The target is a band gap of 1.2 eV, within 0.2 eV, among 11 crystals that contain yttrium. Each candidate is calculated in turn with PBE, using GPAW.

Known values of mean atomic mass for all candidates are listed below.

```
candidate  structure  mean atomic mass (u)
Y2CuAu       Heusler                109.58
Y2ZnCu       Heusler                 76.68
Y2InN3         P-3m1                 55.78
LaYCr2O6      P4/mmm                 42.78
LiYS2           R-3m                 39.99
Y2Se2S         P-6m2                 73.56
NaYBi         I4/mmm                106.96
Y2GeO5          C2/c                 41.30
LaYCl6           P-6                 55.06
Y3Mg4Sc        Im-3m                 51.11
Y2TaNbO8          C2                 48.30
```

Among crystals that contain yttrium, a higher mean atomic mass has mostly gone with a smaller band gap in earlier results, and the search uses this to choose.

For Y2CuAu, the first candidate, the calculation gives 0.0 eV.

Since the result falls short of the target, Y2ZnCu follows, its mean atomic mass being lower at 76.68 u. The result is 0.0 eV.

The value is below the target. A candidate with a lower mean atomic mass, Y2InN3 at 55.78 u, gives 1.3 eV.

With this result, the crystal sought has been found, and the search stops after three runs.